The task was to find a crystal with a volume per atom of 20.125 Å³, within 0.600 Å³, among 11 crystals of space group Immm. Calculations used PBE in VASP, one crystal after another.

For each candidate, the mean atomic mass was known in advance. The table gives it.

```
candidate	mean atomic mass (u)
IrRu2	131.45
YSbSe3	89.52
Nd6Co2Sn	122.45
ZrHf3O8	62.89
ZrNb2C3	52.18
ZrHf3S8	73.60
ZrHf2Se6	102.45
ZrHf3Se8	104.87
LuNiGe2	94.73
TaV2C3	53.14
HoAl6Fe2Ni4	51.79
```

We relied on a trend seen in crystals of space group Immm. Where the mean atomic mass was higher, the volume per atom was mostly larger too. The next candidate was picked on that basis.

We started with YSbSe3. It gave 27.526 Å³. Too high. The next candidate needed a lower mean atomic mass. ZrHf3O8 had 62.89 u and gave 12.787 Å³. We drew a straight line through the last two results. It reached the target at a mean atomic mass of about 76.15 u. The closest remaining candidate was ZrHf3S8 (73.60 u). It gave 22.936 Å³. The search ended without a match. The results so far and the search rule put the wanted mean atomic mass between 62.89 u and 73.60 u. No untried candidate lay in that range. The closest result was that of ZrHf3S8, at 22.936 Å³.